The pressure is sought at which the minimum direct gap of Zn4CdTe5 (I-4m2) comes to 1.196 eV, within 0.020 eV. The minimum direct gap is calculated with PBEsol in VASP. The admissible settings are 0, 2, 4 and 6 GPa, and no others.

First result, at 0 GPa, is 1.044 eV. Since the first run already sat at an end of the range and came out too low, every remaining candidate lies on one side of it. Next: 4 GPa. Result: 1.347 eV. A straight line through the last two runs reaches the target at about 2.0 GPa. The nearest available setting is 2 GPa, which gives 1.206 eV. This is within the tolerance, and the search ends.

The following table gives every run above, in chronological order.

| pressure (GPa) | minimum direct gap (eV) |
|---|---|
| 0 | 1.044 |
| 4 | 1.347 |
| 2 | 1.206 |